The aim is to find the strain along [001] under uniaxial stress that brings the density of WMoO6 (Imma) to 5.59 g/cm³, with a tolerance of 0.01 g/cm³. Runs were done with LDA in VASP 6.6.1. Only a fixed set of settings can be used for the runs, namely 0, +1.2, +2.4 and +3.6 %.

A first calculation was made at 0 %, giving 5.73 g/cm³. The value so far is too high. Since stretching a crystal usually lowers its density, the next run uses +1.2 %, which gives 5.68 g/cm³.

The linear estimate based on the last two points is about +3.4 %. Since +3.6 % is the nearest setting that can be used, it was run next and yields 5.59 g/cm³. With this, the tolerance is satisfied and the search was stopped.